Adjusting the strain along [100] under uniaxial stress to obtain a given mean nearest-neighbour distance in SnPb3Se2S2 (Pmmm)

I looked for the strain along [100] under uniaxial stress at which the mean nearest-neighbour distance of SnPb3Se2S2 (Pmmm) reaches 3.023 Å, within 0.001 Å, by calculating it with PBE in CP2K. Only -3, -2, -1 and 0 % can be used as settings.

I started at 0 %, which gives 3.028 Å.

At this point the result was too high. It is known that stretching a crystal usually moves its atoms apart, so the next run used -1 % and gave 3.024 Å.

That is close enough to the target of 3.023 Å, and no further runs were needed.